**How the lattice parameter b of Cd5Se2S3 (Cm) responds to share of Cd replaced by Zn**

The target is a lattice parameter b of 4.08 Å for Cd5Se2S3 (Cm), with a tolerance of 0.01 Å. The setting varied is the share of Cd replaced by Zn. Each run uses Stillinger-Weber in LAMMPS 22 Jul 2025. The set of possible settings was limited to 0, 40, 60, 80 and 100 %.

The first run, at 100 %, gives 3.90 Å.
Since the first setting lies at one end of the range, a result that is too low leaves only one side open. The search moves to 80 %. This run gives 3.97 Å.
By a linear estimate, the target lies at roughly 49 %. The run is made at 40 %, the nearest available setting. It returns 4.08 Å.
This is close enough to the target value of 4.08 Å. The search therefore ends.

The runs described above are summarised here in the order in which they were performed.

| share replaced (%) | b (Å) |
|---|---|
| 100 | 3.90 |
| 80 | 3.97 |
| 40 | 4.08 |